## Searching crystals that contain indium for a wanted effective electron mass

Among 14 crystals that contain indium, which one reaches an effective electron mass of 0.540 mₑ, to within 0.030 mₑ? Candidates are calculated one by one with PBEsol in VASP.

The band gap of each candidate is known from earlier calculations and is listed below.

| candidate | structure | band gap (eV) |
|---|---|---|
| InSnBr3 | Pnma | 1.695 |
| YSc2Ga4InN8 | I-4m2 | 1.456 |
| CsRbLiInCl6 | R3m | 3.338 |
| ScNb2InO8 | P2 | 3.261 |
| Al2Ga2InP5 | Imm2 | 1.324 |
| LiHf2InO6 | Pmm2 | 2.158 |
| AlIn2AsP2 | Imm2 | 0.986 |
| Al3In2Sb2As3 | Cm | 0.579 |
| Al2GaIn5N8 | Cm | 0.525 |
| In6MoO12 | R-3 | 2.073 |
| AlGa5In2N8 | Cm | 1.152 |
| InAlN2 | Pca2_1 | 1.538 |
| Zn2InAgS4 | I-42m | 0.986 |
| Ga3In3AsP5 | Cm | 0.410 |

Earlier results for crystals that contain indium show that those with a larger band gap mostly have a larger effective electron mass. This guides the choice of the next candidate. The calculation for CsRbLiInCl6, the first candidate, gives 0.698 mₑ. Above target. The next choice is ScNb2InO8, with a smaller band gap of 3.261 eV, giving 1.809 mₑ. ScNb2InO8 does not follow the rule of thumb: its result moved away from the target. So band gap is not the whole story. The search goes on. Since the value is too high, a smaller band gap is needed. Al3In2Sb2As3 has 0.579 eV and gives 0.051 mₑ. The last two results, on a straight line, call for a band gap near 1.325 eV. Al2Ga2InP5 comes closest with 1.324 eV and gives 0.342 mₑ. A straight line through the last two results puts the target at a band gap of about 1.831 eV. Of those left, InSnBr3 comes nearest (1.695 eV). It gives 0.319 mₑ. The result for InSnBr3 moved away from the target, against the rule of thumb, so band gap is not all that matters. The search continues. Since the value is too low, a larger band gap is needed. LiHf2InO6 has 2.158 eV and gives 0.541 mₑ. So this is the crystal that fits the target of 0.540 mₑ. The search ends after six runs.